Finding the thickness of a film with (110) faces at which CaCl2 (fluorite) reaches a target electron affinity

The question is which thickness of a film with (110) faces gives CaCl2 (fluorite) an electron affinity of 1.365 eV, with a tolerance of 0.010 eV. HSEsol calculations in VASP 6.6.1 settle it. The calculations start from structures already relaxed with PBEsol. Runs are restricted to 4.7, 7, 9.4 and 11.7 Å, and the search is confined to these settings.

A first run at 7 Å yields 1.429 eV.
Since the result is too high and a single run says nothing about direction, 4.7 Å is tried next. The result is 1.602 eV.
Since the last step went the wrong way, the next run is at 9.4 Å, on the opposite side. It gives 1.428 eV.
Right direction, too small a step. The next run, at 11.7 Å, gives 1.359 eV.
Since the result is within the tolerance, the search ends.